The target is a minimum direct gap of 6.11 eV, with a tolerance of 0.10 eV. The candidates are 12 crystals that contain selenium. The minimum direct gap comes from PBE0@PBE calculations in GPAW, one crystal at a time. Before these calculations, each structure had been relaxed with PBE. The table below gives the known mean atomic mass of every candidate.

\begin{tabular}{lrr}
\hline
candidate & structure & mean atomic mass (u) \\
\hline
Be3HgSeS3 & P3m1 & 50 \\
Pb6SeS5 & P-3m1 & 124 \\
Pb6Te3Se2S & C2 & 151 \\
CdPb2Se3 & P-3m1 & 127 \\
ZnCd3Se3S & Pm & 84 \\
MgZnSe2 & P6\_3mc & 62 \\
Na2SeO4 & Fddd & 27 \\
ZnSeO4 & Cmcm & 35 \\
Ge3TeSeS & Cm & 76 \\
MgPb4Se2S3 & Cm & 111 \\
MgZnSe2 & R3m & 62 \\
Zn4Se3S & Cm & 66 \\
\hline
\end{tabular}

Earlier results for crystals that contain selenium show that a higher mean atomic mass mostly goes with a smaller minimum direct gap. This guides the choice of candidates.

Starting with MgZnSe2 (P6_3mc) gives 3.24 eV. Below the target. The search turns to Na2SeO4, whose mean atomic mass is 27 u, a lower value. Its result is 6.08 eV. That is close enough to 6.11 eV. This crystal is the one looked for.